## Matching a required band gap within crystals that contain selenium

Among 10 crystals that contain selenium, which one has a band gap of 2.10 eV to within 0.06 eV? I find out by calculating candidates one by one with OFR2, in VASP. Before these calculations I relaxed the crystal structures with a different method, HSE06. The table below gives the known mean atomic mass of all candidates.

| candidate | structure | mean atomic mass (u) |
|---|---|---|
| AlGa3Ag4Se8 | C2 | 81 |
| Ga2Se3 | Cc | 75 |
| MgZnSe2 | I-42d | 62 |
| ZnGaAgSe3 | Cm | 80 |
| Ga4Te5Se | P1 | 100 |
| Bi2SeO2 | I4/mmm | 106 |
| Ga2Te2Se | Cc | 95 |
| Mg2CdSeS2 | Cmc2_1 | 51 |
| Ga2TeSe2 | P1 | 85 |
| Be2Cd3Se4S | I-4m2 | 70 |

For crystals that contain selenium, earlier results show that a smaller band gap mostly comes with a higher mean atomic mass. This guides my choice among the candidates.

For Mg2CdSeS2, the first candidate, the result is 2.49 eV. Too high. I therefore pick MgZnSe2, whose mean atomic mass is higher at 62 u, and obtain 2.12 eV. This is the crystal I was looking for.